This example shows how to search for the biaxial strain in the (001) plane that brings the volume per atom of Bi2Sb2Te3S3 (R3m) to 28.837 Å³, within 0.020 Å³. Each run is a SevenNet-0+D3(BJ) calculation in SevenNet. Each calculation has to use one of the settings listed here: 0, +1, +2 and +3 %.

At 0 %, the first run comes out at 28.357 Å³. With the value currently too low, we can use the fact that stretching a crystal usually gives it more volume. This points us to +1 %, which gives 28.535 Å³. Using a linear estimate based on the last two runs, the target should lie at about +2.7 %. We try +3 %, the nearest available setting, which gives 28.843 Å³. This is within the tolerance, so the search ends here.